**Finding a target mean nearest-neighbour distance among crystals of space group P-3m1 that contain oxygen**

We looked for a crystal among 8 crystals of space group P-3m1 that contain oxygen whose mean nearest-neighbour distance is 1.933 Å, within 0.020 Å, calculating one candidate at a time using MACE-MPA-0 in MACE. Below are the candidates with their mean atomic mass, a property known in advance.

```
candidate   mean atomic mass (u)
BaSr2O3                     60.1
RbAu3O2                    118.1
LuYAl2O6                    41.4
La2O3                       65.2
Ba3SrNb2O9                  55.3
YbLaAl2O6                   46.2
YInCu2O4                    49.4
YAl2BiO6                    44.8
```

Earlier results for crystals of space group P-3m1 that contain oxygen show that those with a higher mean atomic mass mostly have a larger mean nearest-neighbour distance. This guides the choice of the next candidate.

The search begins with YbLaAl2O6, which gives 1.959 Å. Above the target, so the search turns to a lower mean atomic mass. For YAl2BiO6, with a mean atomic mass of 44.8 u, the result is 1.962 Å. The result for YAl2BiO6 moved away from the target, against the rule of thumb, so the mean atomic mass is not all that matters. The search continues. Since the value is too high, the next candidate should have a lower mean atomic mass. That is LuYAl2O6, at 41.4 u, and it yields 1.940 Å. So this is the crystal we were after, and no further candidates need checking.